The aim is to find, among 16 crystals of four elements, a crystal whose elastic constant C33 is 172 GPa within 10 GPa. Each candidate is calculated in turn with MACE-MPA-0 in MACE. We list the mean nearest-neighbour distance of the candidates in the table below. The values are taken from earlier calculations.

| candidate | mean nearest-neighbour distance (Å) |
|---|---|
| Co3PtGeS2 (R-3m) | 2.2886 |
| LuTlSeS (R3m) | 2.8701 |
| CaTiTeO2 (P4/mmm) | 2.3415 |
| La2ScTiO6 (P4/mmm) | 2.1505 |
| Zn2Co6BN (P4/mmm) | 2.0191 |
| CaCdAsBr (P-6m2) | 2.7859 |
| CdSiSeC (P3m1) | 2.0638 |
| Ba2MnSiS6 (P-3m1) | 2.5382 |
| Ti4In2BO (P-3m1) | 2.3564 |
| Mn3Co3Sb2As (P-62m) | 2.4633 |
| ZnCuPb2O6 (R3) | 2.0771 |
| Al2Ga3InP6 (P3m1) | 2.3946 |
| Zr2HfCrN4 (P4mm) | 2.1533 |
| LaNbGe2O8 (I-4m2) | 1.8612 |
| Hf5NbC2N4 (P-3m1) | 2.2605 |
| AlBPN (P3m1) | 1.7824 |

Earlier results for crystals of four elements show that those with a larger mean nearest-neighbour distance mostly have a lower elastic constant C33. This guides the choice among the candidates. Starting with CaCdAsBr, the result is 87 GPa. Too low a result calls for a smaller mean nearest-neighbour distance. The candidate Ba2MnSiS6, at 2.5382 Å, gives 93 GPa. Since the value is too low, CaTiTeO2 is taken next for its smaller mean nearest-neighbour distance of 2.3415 Å. The result is 105 GPa. The result is below the target. A smaller mean nearest-neighbour distance is chosen next: Zr2HfCrN4, with 2.1533 Å, which gives 468 GPa. A linear estimate from the last two results places the target near a mean nearest-neighbour distance of 2.3068 Å. The closest remaining candidate is Co3PtGeS2, at 2.2886 Å, which gives 164 GPa. This crystal is the one that was sought. Its value matches the target of 172 GPa within the tolerance.